We look for the strain along [111] under uniaxial stress that brings the minimum direct gap of AlN (rock salt) to 5.46 eV, within 0.04 eV, calculating each setting with PBE in Elk. All structures used here come from a prior relaxation with PBEsol. Only the settings -1, 0, +1 and +2 % are available, so the search is limited to these values.

First setting: 0 %. Result: 5.57 eV. Too high so far. To learn which way to move, we add a run at -1 %, which gives 5.58 eV.

The last step went the wrong way, so the next run is on the other side, at +1 %. It gives 5.39 eV. The target of 5.46 eV lies between the results for 0 % and +1 %, which are neighbouring settings, but neither result is within the tolerance. The closest is +1 %, with 5.39 eV. A straight line between the two results reaches the target at about +0.6 %.